### The band gap of crystals that contain hafnium: looking for a match

The task is to find, among 12 crystals that contain hafnium, a crystal with a band gap of 1.08 eV give or take 0.20 eV. We work through the candidates one by one, using PBEsol in the unnamed code.

Earlier calculations provide the shortest interatomic distance of every candidate, as listed here.

| candidate | shortest distance (Å) |
|---|---|
| Cs2HfI6 (Fm-3m) | 2.828 |
| SrHfO3 (I4/mcm) | 2.068 |
| HfO2 (Pnma) | 2.121 |
| HfO2 (fluorite) | 2.184 |
| Hf3N4 (R-3m) | 2.025 |
| HfSi2 (fluorite) | 2.677 |
| Hf3N4 (Fd-3m) | 2.070 |
| SrHfO3 (cubic perovskite) | 2.053 |
| HfGe2 (Cmcm) | 2.598 |
| HfN (rock salt) | 2.251 |
| Hf2PbC (P6_3/mmc) | 2.267 |
| HfSiO4 (I4_1/amd) | 1.630 |

When choosing among crystals that contain hafnium, it helps that a larger shortest interatomic distance has mostly gone with a smaller band gap in earlier results for such crystals. We let this guide the search.

Starting with HfGe2, we find a band gap of 0.00 eV.

Too low. The next candidate should have a smaller shortest interatomic distance, so we pick Hf2PbC, with 2.267 Å, and get 0.00 eV.

That is too low, so next we take a crystal with a smaller shortest interatomic distance: Hf3N4 (Fd-3m), whose shortest interatomic distance is 2.070 Å. It gives 0.78 eV.

Joining the last two results with a straight line points to a shortest interatomic distance of about 1.994 Å. Among the remaining crystals, Hf3N4 (R-3m) is closest with 2.025 Å. It yields 0.98 eV.

This is the crystal that meets the target, found after four runs.